### Matching a wanted ionisation energy among films that contain indium

To find which of 9 films that contain indium reaches an ionisation energy of 5.45 eV, to within 0.09 eV, the candidates go through PBE0 calculations in the unnamed plane-wave code one at a time. The structures themselves come from an earlier relaxation with PBE.

Earlier calculations supply one number per candidate, the band gap:

| candidate | crystal structure | film | band gap (eV) |
|---|---|---|---|
| Ga2InAs2P(11-20) | P3m1 | 4.1 Å | 2.992 |
| In4P3N(11-20) | R3m | 10.2 Å | 1.759 |
| In2CS(11-20) | R3m | 9.6 Å | 1.480 |
| Ga3InSb4(11-20) | R3m | 11.2 Å | 1.613 |
| MgAlInO4(11-20) | R3m | 5.0 Å | 3.821 |
| ScAl2InO6(010) | P2_1/c | 7.7 Å | 3.821 |
| InAs(110) | zinc blende | 17.5 Å | 1.417 |
| YScInN3(100) | Imm2 | 10.0 Å | 1.453 |
| Y2ScInN4(100) | I4/mmm | 7.2 Å | 1.780 |

Earlier results for films that contain indium show that those with a larger band gap mostly have a higher ionisation energy. This guides the choice of the next candidate.

Calculated first, Ga2InAs2P(11-20) yields an ionisation energy of 6.09 eV. The result lies above the target. We move to a crystal with a smaller band gap, In4P3N(11-20) (1.759 eV), and get 5.93 eV. The value is above the target, so the next choice is InAs(110), with a smaller band gap of 1.417 eV, and it gives 5.54 eV. This is the crystal the search was looking for, found after three runs.